Using PBE in Quantum ESPRESSO, I search for the biaxial strain in the (001) plane that gives Ga2O3 (C2/m) a minimum direct gap of 2.032 eV, with a tolerance of 0.020 eV. Only the following settings can be used for a run: 0, +1, +2 and +3 %.

My first run is at +2 % and gives 1.720 eV.
This is too low. To learn which way to move, I run a second point at 0 %, which gives 2.030 eV.
The value is within the tolerance, which completes the search in two runs.